Which of 8 crystals that contain caesium has a formation energy of -1.2762 eV/atom, within 0.0600 eV/atom? We calculate the formation energy with PBEsol in the unnamed plane-wave code, one candidate at a time. The table below lists the mean atomic mass of each candidate, which is already known:

```
candidate	mean atomic mass (u)
CsK3F4 (Pm-3m)	40.8
CsCdF3 (cubic perovskite)	60.5
CsKOs4O12 (I-4m2)	62.5
Cs3VCr2F12 (Amm2)	43.4
Cs2WCl6 (Fm-3m)	73.6
Cs2LiLaF6 (Fm-3m)	52.6
Cs2WBr3Cl3 (R3m)	88.4
Cs4PdPt (R-3m)	138.9
```

To choose among the candidates, the search uses what earlier results show for crystals that contain caesium, namely that a higher mean atomic mass mostly comes with a higher formation energy.

The search starts with CsCdF3, whose formation energy comes out as -2.4522 eV/atom. This is too low, so the next candidate has a higher mean atomic mass: Cs2WBr3Cl3, with 88.4 u. It gives -1.3302 eV/atom. That matches the target of -1.2762 eV/atom, and the search stops after two runs.